Sought: the share of Al replaced by In that gives YAl3N4 (Cmmm) a lattice parameter a of 6.7423 Å, within 0.0300 Å. All runs were made with PW91 in SIESTA. No settings other than 0, 33.3, 66.7 and 100 % were considered in the calculations.

The search is started at 66.7 %, where 6.5670 Å is obtained. This is too low, and the direction cannot be told from one run, so a second run is made at 100 %, giving 6.7423 Å. The target 6.7423 Å is thereby reached within the tolerance, and no further runs were made.